**A computational search of zirconium-doped crystals that contain sulfur for a specified maximum gap near the Fermi level**

Which of 9 zirconium-doped crystals that contain sulfur has a maximum gap near the Fermi level of 0.73 eV, within 0.03 eV? We calculate the maximum gap near the Fermi level one candidate at a time with r2SCAN+D3(BJ) in VASP 6.6.1. For each candidate, the change in volume per atom is known from earlier calculations and is listed below.

| candidate | crystal structure | defect | change in volume (%) |
|---|---|---|---|
| TiS3 | P2_1/m | Zr-doped, cell of 32 atoms | 1.81 |
| HfSeS | P-3m1 | Zr-doped, cell of 24 atoms | 0.26 |
| Hf2Se3S | P3m1 | Zr-doped, cell of 24 atoms | 0.26 |
| SnS2 | R-3m | Zr-doped, cell of 36 atoms | 0.17 |
| AgBiSCl2 | Cmcm | Zr-doped, cell of 30 atoms | −1.74 |
| Hf3SeS5 | P3m1 | Zr-doped, cell of 36 atoms | 0.15 |
| TiSn2S6 | P-3m1 | Zr-doped, cell of 36 atoms | 0.07 |
| TiSnSeS3 | P3m1 | Zr-doped, cell of 36 atoms | 1.30 |
| HfSnS4 | P-3m1 | Zr-doped, cell of 24 atoms | 0.24 |

Earlier results for zirconium-doped crystals that contain sulfur show that a larger change in volume per atom mostly goes with a smaller maximum gap near the Fermi level, which guides the choice of candidates.

1. We start with Zr-doped AgBiSCl2, which gives 1.36 eV.
2. This is too high, so a crystal with a larger change in volume per atom follows: Zr-doped TiSn2S6, with 0.07 %. It gives 0.71 eV.

With the target of 0.73 eV met, this crystal is the one sought, found after two runs.